Biaxial strain in the (10-10) plane as a control on the density of Cr2CN (P-6m2)

The aim here is to find the biaxial strain in the (10-10) plane at which Cr2CN (P-6m2) attains a density of 6.37 g/cm³, to within 0.02 g/cm³. The density is computed with PET-OMat-S in UPET 0.3.1. Calculations are available only at the following settings: -1.2, 0, +1.2 and +2.4 %.

A first calculation at 0 % gives a value of 6.60 g/cm³.

The current value is too high, and the physics offers a clear guide here: stretching a crystal usually lowers its density. Following this, the search turns to +2.4 %, where the value is 6.38 g/cm³.

This meets the target of 6.37 g/cm³ within the tolerance, which concludes the search after two runs.